Among 12 crystals of three elements, I looked for one with an effective hole mass of 0.33 mₑ to within 0.02 mₑ. The calculations were done with r2SCAN in VASP 6.6.1, one candidate at a time. For reference, these are the band gaps of the candidates, known from earlier calculations:

| candidate | structure | band gap (eV) |
|---|---|---|
| AlAuSe2 | I-42d | 0.6 |
| AlIn5P6 | Cm | 1.4 |
| SrHgO2 | Pnma | 0.8 |
| ZrHf3Se8 | P1 | 1.0 |
| Sr2CaO3 | P-3m1 | 3.8 |
| MgZnSe2 | R3m | 2.2 |
| CaP2C | R-3m | 0.9 |
| LaLuS3 | C2/m | 2.2 |
| MgCdTe2 | R3m | 1.8 |
| CsInS2 | R-3m | 2.4 |
| NaAsF4 | R-3m | 4.3 |
| ScGa5N6 | R3 | 2.6 |

Earlier results for crystals of three elements show that those with a larger band gap mostly have a larger effective hole mass, so I used that to guide the choice. Starting with CsInS2, the result was 0.74 mₑ. Since the result is above the target, I moved to a smaller band gap and took MgZnSe2 (2.2 eV), which gave 0.38 mₑ. Too high, so the search moved to a smaller band gap. The next candidate, MgCdTe2 with 1.8 eV, gave 0.32 mₑ. Since that is close enough to 0.33 mₑ, this crystal is the one the search was meant to find, and the search ends after three runs.